**Finding the share of Al replaced by Ga that gives AlN (zinc blende) the maximum zone-centre vibration frequency we want**

We want to find the share of Al replaced by Ga at which AlN (zinc blende) has a maximum zone-centre vibration frequency of 710.8 cm⁻¹, give or take 0.7 cm⁻¹. To get there, we run PBEsol+D3(BJ)-ATM in the unnamed code. Keep in mind that the choices are 0, 25, 50, 75 and 100 %. We can't do a run at any other setting.

At 0 %, the result is 714.5 cm⁻¹. Here the first run already used the outermost setting and landed too high. With only one side left to try, we take 50 %, and the result is 710.8 cm⁻¹. That's within the tolerance of the target, so we can stop here.